The question is which of 13 crystals of four elements reaches a bulk modulus of 57.63 GPa, to within 7.00 GPa. Each candidate is calculated separately with PBEsol, using VASP 6.6.1. The following table gives the formation energy of the candidates, taken from earlier calculations.

```
candidate           formation energy (eV/atom)
LuY3Pt4Sb4 (P-43m)                       -1.22
HfSi2GeO8 (C222)                         -2.60
CuSeCN (R3m)                              0.29
Li2Ag2BrCl3 (R3m)                        -1.09
Zn4TeSeS2 (P-42m)                        -0.63
Si2GeSnO8 (Imm2)                         -2.20
KLiZnTe2 (I-4m2)                         -0.82
Ca2MgC3N6 (C2/m)                         -0.86
NaLu2CuO4 (I-4m2)                        -2.66
Al2GaIn2P5 (R3m)                         -0.36
ZrHfPb2O6 (R3m)                          -2.62
Ga3CuP2S2 (P-4m2)                        -0.50
K2TaSbO6 (Fm-3m)                         -2.22
```

Earlier results for crystals of four elements show that those with a higher formation energy mostly have a lower bulk modulus. This rule guides the choice of the next candidate.

First, ZrHfPb2O6 is calculated. The result is a bulk modulus of 138.19 GPa.

To lower the result, we choose a higher formation energy. The candidate LuY3Pt4Sb4 (-1.22 eV/atom) gives 112.23 GPa.

Too high. Following the rule of thumb, we pick Al2GaIn2P5, with a higher formation energy of -0.36 eV/atom. The result is 76.93 GPa.

Linear estimate from the last two results: formation energy about 0.11 eV/atom. The nearest remaining candidate, CuSeCN at 0.29 eV/atom, gives 47.71 GPa.

The search stops after four runs without a result. According to the results so far and the guiding rule, the formation energy of the wanted crystal should lie between -0.36 eV/atom and 0.29 eV/atom. No candidate left untried lies within this interval. The closest value came from CuSeCN: 47.71 GPa.